For SnS2 (P6_3mc), the biaxial strain in the (0001) plane is varied until the density is 4.276 g/cm³ within 0.008 g/cm³. Each run is a PBE+D3 calculation in CP2K 2026.2. The settings open to us are limited to -1.6, -0.8, 0, +0.8 and +1.6 %.

Run one is at 0 % and gives 4.347 g/cm³. Current result too high, and stretching a crystal usually lowers its density, so the search moves to +1.6 %. Result: 4.272 g/cm³. Close enough to 4.276 g/cm³, and the search stops here.